Sought: one of 10 crystals of space group R-3m with a mean nearest-neighbour distance of 2.08 Å, within 0.04 Å. Candidates are calculated one at a time with PET-OMat-S in UPET 0.3.1.

Known mean atomic mass of the candidates:

```
candidate    mean atomic mass (u)
Li2MgMn3O8                   23.6
FeW3                        151.8
Zr2Ti3N5                     39.6
La2Al3Ru                     76.6
KLaTe2                      108.3
ZnNiSe2                      70.5
NbNi                         75.8
Cs4NbBiCl12                  69.9
LiGaO2                       27.2
Li4TaIr3O8                   57.1
```

Within crystals of space group R-3m, earlier results show mean atomic mass and mean nearest-neighbour distance mostly rising together, a higher mean atomic mass with a larger mean nearest-neighbour distance. This guides the search.

For Cs4NbBiCl12, the first candidate, the mean nearest-neighbour distance is 2.78 Å.

The value lies above the target, so Li2MgMn3O8 is chosen for its lower mean atomic mass, 23.6 u. It yields 1.94 Å.

The last two results, joined by a straight line, suggest a mean atomic mass of about 31.3 u. The nearest candidate still available is LiGaO2 at 27.2 u. It gives 2.06 Å.

This meets the target within the tolerance, so the search ends here with this crystal.